We ask at which biaxial strain in the (100) plane the density of states near the Fermi level of NbMo (Cmmm) reaches 0.68 states/eV per atom, within 0.01 states/eV per atom, and answer with PBE calculations in Elk. Before these calculations, we relax the crystal structures with PBEsol. Runs are available at -1.5, 0, +1.5 and +3 % and at no other setting.

A first calculation at 0 % gives 0.61 states/eV per atom. The first value falls below the target, and a single run leaves the direction open. A run at +3 % gives 0.68 states/eV per atom. This meets the target: at +3 %, the value is 0.68 states/eV per atom, after two runs in total.